## Setting the density of states near the Fermi level of TiCrSiC (R3m) by varying the strain along [0001] under uniaxial stress

We seek the strain along [0001] under uniaxial stress at which TiCrSiC (R3m) has a density of states near the Fermi level of 0.86 states/eV per atom. A deviation of 0.01 states/eV per atom is accepted. The density of states near the Fermi level is calculated with PBEsol, using VASP. Runs are possible at -4.5, -3, -1.5 and 0 %, and at no other setting.

At 0 %, the starting point, the value is 0.96 states/eV per atom. The value from the first run is too high. That run used the outermost setting, so nothing lies further in that direction. We therefore turn to -3 %, and obtain 0.86 states/eV per atom. This is within the tolerance. No further run is needed.